Calculations with PBE in GPAW are performed on one candidate at a time to find which of 9 crystals of space group R-3m has an elastic constant C11 of 110.58 GPa, within 10.00 GPa. For each candidate, the mean nearest-neighbour distance obtained in earlier calculations is given in the table below.

```
candidate  mean nearest-neighbour distance (Å)
KYS2                                    2.8757
CsRbI2                                  3.8018
Ge2SeS                                  2.7518
Hg2SeS                                  2.8280
SiGe                                    2.4199
MgAl                                    2.9860
Ge2TeSe                                 2.8829
ZrSi5N8                                 1.8577
ScInN2                                  2.2822
```

The choice of candidates was guided by earlier results for crystals of space group R-3m, according to which those with a larger mean nearest-neighbour distance mostly show a lower elastic constant C11.

1. The first candidate is MgAl, for which an elastic constant C11 of 81.78 GPa is obtained.
2. To raise the result, a crystal with a smaller mean nearest-neighbour distance is selected: Ge2TeSe (2.8829 Å). Its calculation yields 107.71 GPa.

The target of 110.58 GPa is reached within the tolerance, and the search was completed after two runs with this crystal.